At which biaxial strain in its plane does the mean nearest-neighbour distance of Sn2Pb2I7Br (single layer) reach 3.196 Å, within 0.001 Å? We answer this with a series of PBE calculations in GPAW. Only the settings 0, +1, +2 and +4 % were available for the calculations, and any answer must be drawn from them.

The first run, at 0 %, gives 3.171 Å.

The value so far was too low. Because stretching a crystal usually moves its atoms apart, the next run used +1 %, which gave 3.179 Å.

Drawing a straight line through the last two results places the target near +3.1 %. The run at +4 %, the nearest possible setting, gives 3.196 Å.

That is close enough to the target of 3.196 Å, and the search is complete after three runs.